Question: which of these 13 crystals that contain rhenium reaches a mean nearest-neighbour distance of 2.388 Å, within 0.030 Å? I answer it by calculating candidates one by one with r2SCAN+rVV10 in VASP. The table lists the mean atomic mass, which I already have for all candidates.

| candidate | structure | mean atomic mass (u) |
|---|---|---|
| Re2Se4Cl5 | P1 | 78.7 |
| ReMoS4 | Pm | 68.4 |
| TaReSe2S2 | P3m1 | 98.2 |
| ReTe2 | CdI2 type | 147.1 |
| ReMo3Te8 | Pmm2 | 124.6 |
| ReSnS4 | Pmma | 72.2 |
| AgRe2 | Fmmm | 160.1 |
| ReW2MoSe8 | Pmm2 | 106.8 |
| ReSnS4 | P2/m | 72.2 |
| ReSnSe2S2 | P3m1 | 87.8 |
| CsReO4 | I4_1/amd | 63.9 |
| NaReO4 | I4_1/amd | 45.5 |
| ReSnTe2Se2 | Pm | 119.7 |

I choose using a trend from earlier results for crystals that contain rhenium: where the mean atomic mass is higher, the mean nearest-neighbour distance is mostly larger as well.

1. The first candidate is NaReO4. Its mean nearest-neighbour distance is 1.829 Å.
2. The value is too low, so the next candidate is ReSnTe2Se2, with a higher mean atomic mass of 119.7 u. It yields 2.606 Å.
3. A straight line through the last two results puts the target at a mean atomic mass of about 98.9 u. Of the crystals left, TaReSe2S2 comes nearest (98.2 u), and it gives 2.469 Å.
4. I draw a straight line through the last two results. It meets the target at a mean atomic mass near 85.5 u, so I take ReSnSe2S2, with 87.8 u, and get 2.543 Å.
5. The result for ReSnSe2S2 moved away from the target, against the rule of thumb. So the mean atomic mass is not all that counts, and I continue the search. To bring the value down I need a lower mean atomic mass, so I calculate ReMoS4 (68.4 u) and find 2.385 Å.

With this I have found the crystal for the target of 2.388 Å after five runs.